**Finding the thickness of a film with (001) faces that gives WPbS4 (I4_1/a) a chosen electron affinity**

The electron affinity of WPbS4 (I4_1/a) is to be brought to 5.212 eV, within 0.020 eV, by a suitable choice of thickness of a film with (001) faces. The calculations use LDA in SIESTA 5.4.2. The crystal structures had been relaxed with PBEsol before these calculations. For this question the available settings are 3.9, 7.8, 11.6 and 15.5 Å. No other values can be computed.

The search starts at 3.9 Å, with a result of 4.961 eV. The search began at the edge of the available settings, where the result came out too low. This leaves one direction open, and the run with 7.8 Å gives 5.223 eV. Since this falls within the tolerance, the search is complete after two runs.